We look for a maximum zone-centre phonon frequency without LO shift of 253 cm⁻¹, within 30 cm⁻¹, among 9 crystals that contain yttrium. The maximum zone-centre phonon frequency without LO shift is calculated with MACE-MPA-0 in MACE 0.3.16, one candidate at a time. From earlier calculations, each candidate has a known bulk modulus. The table collects them.

```
candidate  structure  bulk modulus (GPa)
YScN2           C2/m                 183
Y2GeSnO7          Cm                  96
Y2In3N5         R-3m                 141
YAs        rock salt                  76
Y2PTe2O        P-3m1                  75
YScTi2O6      P2_1/c                 137
Y4CdAgHg2       R-3m                  61
Y4PClO4         P2/m                  94
LaYAl2O6       Fm-3m                 197
```

To choose, we use what earlier results show for crystals that contain yttrium. Those with a higher bulk modulus mostly have a higher maximum zone-centre phonon frequency without LO shift as well.

We begin with Y4PClO4 and get 460 cm⁻¹.

Too high. The next candidate should have a lower bulk modulus. We choose Y2PTe2O, whose bulk modulus is 75 GPa, and get 240 cm⁻¹.

So the search ends here, after two runs. This is the crystal we wanted.